Choice of strain along [010] under uniaxial stress for a target density of Ge2Sb2Te5 (Cm)

Target: a density of 6.28 g/cm³ for Ge2Sb2Te5 (Cm), within 0.01 g/cm³. The strain along [010] under uniaxial stress is varied, and each run is calculated with PBEsol in GPAW. Calculations are available only at -2.4, -1.2, 0, +1.2 and +2.4 %.

Starting at 0 %, the result is 6.38 g/cm³. The result so far is too high. The search continues on the side indicated by the fact that stretching a crystal usually lowers its density, with +2.4 % giving 6.24 g/cm³.

A straight line through the two latest results meets the target near +1.7 %, so +1.2 % is run next. It gives 6.31 g/cm³. Settings +1.2 % and +2.4 % are neighbours, and their results lie on either side of the target, 6.28 g/cm³. Neither is within tolerance, so no setting qualifies. The closest result is 6.31 g/cm³, for +1.2 %, and a straight line between the two reaches the target at about +1.7 %.